Using SevenNet-l3i5 in SevenNet, we calculate the mean nearest-neighbour distance of 10 crystals of space group Cc that contain sulfur one at a time until one reaches 2.330 Å, within 0.020 Å. Each candidate's mean atomic mass, known beforehand, appears in the table below.

| candidate | mean atomic mass (u) |
|---|---|
| Cu2SnS3 | 57.0 |
| Ga2TeSeS | 75.6 |
| Al2TeSeS | 58.5 |
| AlAgTeS | 73.6 |
| LiNbSO2 | 32.8 |
| Ba2SO | 80.7 |
| GaCuSeS | 61.1 |
| Zn4SiS6 | 43.8 |
| AgHgAsS3 | 79.9 |
| Si2CSO | 23.2 |

The choice of candidates is guided by earlier results for crystals of space group Cc that contain sulfur, in which a higher mean atomic mass usually came with a larger mean nearest-neighbour distance.

The search starts with Ba2SO, whose mean nearest-neighbour distance is found to be 2.695 Å.

As the value is too high, the next candidate should have a lower mean atomic mass. For Cu2SnS3, with 57.0 u, the calculation gives 2.330 Å.

The search thus ends with this crystal, which matches the target of 2.330 Å within the tolerance. In total it took two runs.